Finding a crystal with a given density among crystals that contain nickel

Among 11 crystals that contain nickel, one with a density of 5.403 g/cm³ to within 0.200 g/cm³ was sought. Candidates were calculated one at a time with PBEsol in GPAW.

The mean atomic mass is already known for every candidate and is listed below.

```
candidate,mean atomic mass (u)
In4Ni3Sn (P4mm),94.3
AlCoNiCu (I-4m2),52.0
NiRu3 (Pmm2),90.5
NiHgF3 (cubic perovskite),63.3
FeNiGe2 (P6/mmm),64.9
NiTe (P6_3/mmc),93.1
Ti2Ni (antifluorite),51.5
ZrNiPt2Ge4 (Pm),103.8
In3Ni2Ag (Cmmm),95.0
FeNiPt2 (P4/mmm),126.2
MnNi6Sn (P4/mmm),65.7
```

Since, for crystals that contain nickel, a higher mean atomic mass has mostly been found together with a higher density, this trend served as a guide for the choice. The search opens with FeNiPt2, whose density comes out at 15.813 g/cm³. Too high. A crystal with a lower mean atomic mass is chosen, Ti2Ni (51.5 u), and gives 5.344 g/cm³. Hence this crystal is the one being looked for, and no further candidates need to be examined.